Control of the density of InBiS2 (P-6m2) by pressure

This search seeks the pressure at which the density of InBiS2 (P-6m2) equals 6.0 g/cm³ within 0.1 g/cm³, computed with PBEsol in VASP. Calculations are available only at 0, 1.5, 3 and 6 GPa.

Starting at 0 GPa gives 5.8 g/cm³. The value is too low. Since pressure raises the density, the next setting is 3 GPa, which gives 6.3 g/cm³. The linear estimate is about 1.2 GPa. Its nearest available setting, 1.5 GPa, returns 6.0 g/cm³. The result lies within tolerance, so the search stops after three runs.